### Screening point defects in crystals that contain molybdenum for a target change in volume per atom

Calculations with rev-vdW-DF2, performed in VASP 6.6.1 for one candidate at a time, are used to find which of 11 point defects in crystals that contain molybdenum has a change in volume per atom of 1.8 % to within 0.1 %.

For each candidate, the distance to the site's neighbours is available from earlier calculations. The values are as follows.

```
candidate	crystal structure	defect	mean distance to neighbours (Å)
Mo4Se5S3	P3m1	W-doped, cell of 36 atoms	2.479
MoTeS	P-6m2	Se-doped, cell of 24 atoms	2.574
Mo4Te5S3	Pm	As-doped, cell of 24 atoms	2.558
MoSe2	P6_3/mmc	W-doped, cell of 24 atoms	2.542
Mo2Te3S	P3m1	P-doped, cell of 24 atoms	2.443
WMoTe2S2	P3m1	12.5% Sb	2.737
TiMoSe4	P-6m2	V-doped, cell of 24 atoms	2.509
TiMoTe2Se2	P3m1	P-doped, cell of 24 atoms	2.397
Mo2TeSe3	P-6m2	Cl-doped, cell of 36 atoms	2.465
TaMoSe4	P-3m1	12.5% Bi	3.085
Mo4TeSe3S4	Pm	25% Nb	2.485
```

Since earlier results for point defects in crystals that contain molybdenum show a larger change in volume per atom mostly where the distance to the site's neighbours is larger, the candidates are chosen with this in view. The search begins with P-doped TiMoTe2Se2, which gives −0.7 %. The value is below the target. A larger distance to the site's neighbours is therefore sought, and WMoTe2S2 with 12.5% Sb (2.737 Å) is calculated next, giving 1.8 %. Accordingly, this is the crystal sought, and the search is concluded.